Calculations with PBEsol, carried out in the unnamed code, are used to find the biaxial strain in the (0001) plane at which CaGa2 (P6_3/mmc) has a mean nearest-neighbour distance of 2.7191 Å, to within 0.0030 Å. At settings other than -1, 0, +1 and +2 %, no runs could be done.

At 0 %, the first calculation yields 2.7417 Å.

The current result is too high, and stretching a crystal usually moves its atoms apart. This fixes the side on which the next setting is chosen. At -1 % the calculation gives 2.7192 Å.

This lies within the tolerance, and the search ends after two runs.